For VGa (Cmcm), we look for the biaxial strain in the (001) plane that gives an in-plane stress of 1.354 GPa within 0.200 GPa, using CHGNet 0.3.0 calculations in the chgnet package. We restrict the calculations to the settings -1.5, -0.75, +0.75 and +1.5 %, since the setup admits no others.

The first run, at -0.75 %, gives -1.082 GPa. So far the value is too low. We know that more stretching needs more tensile stress. The next run therefore uses +0.75 % and returns 0.806 GPa. A straight line through the two latest runs points to about +1.19 %. The closest available setting, +1.5 %, returns 1.476 GPa. The result meets the target of 1.354 GPa within the tolerance, so the search stops here.